**Finding the strain along [001] under uniaxial stress that gives SiO2 (I-42d) a chosen band gap**

At what strain along [001] under uniaxial stress does the band gap of SiO2 (I-42d) come to 5.82 eV, within 0.01 eV? I answered this with PBEsol calculations in VASP. It should be said that runs could only be carried out at -2, -1, 0, +1 and +2 %, and no intermediate settings were considered.

Starting at 0 % gives a value of 5.78 eV.

The value is below the target, but with only one result the direction is unclear, so I tried +2 % next, which gives 5.73 eV.

A straight line through the last two runs reaches the target at about -1.6 %. The nearest available setting is -2 %, which gives 5.82 eV.

The result is within the tolerance of the target, so the search finished after three runs.